# Screening crystals of space group Cm by minimum direct gap

Using PBEsol in Quantum ESPRESSO, we calculate the minimum direct gap of candidates from a set of 12 crystals of space group Cm, one at a time, until one lies within 0.1 eV of 1.2 eV. The table below lists the mean atomic mass of each candidate, which is already known.

```
candidate,mean atomic mass (u)
ScGa2InO6,40
InSbTe3,124
CdGe2SnN4,54
Mg2Al3GaO8,23
CaVAsO6,29
Y2SiGeO7,36
Ba3HfTi2O9,55
MgAl4GeN6,24
GaIn2Sb3N6,62
Zn10TeSe8S,72
Ga4SbAs2P3,64
B4SbAs3,49
```

The choice is guided by what earlier results show for crystals of space group Cm: where the mean atomic mass is higher, the minimum direct gap is mostly smaller.

First we calculate MgAl4GeN6 and get 3.2 eV. To bring the result down, we choose Ga4SbAs2P3, whose mean atomic mass of 64 u is higher. Its result is 0.5 eV. Drawing a straight line through the last two points, we expect the target near a mean atomic mass of 54 u. We pick CdGe2SnN4 (54 u), the nearest remaining, and get 0.7 eV. From a straight line through the last two results, the target should sit at a mean atomic mass of about 29 u. CaVAsO6, with 29 u, is the nearest remaining candidate and gives 2.3 eV. A straight line through the last two results puts the target at a mean atomic mass of about 46 u. Among the remaining candidates, B4SbAs3 comes nearest (49 u), and it gives 1.2 eV. This crystal meets the target of 1.2 eV within the tolerance, so we stop after five runs.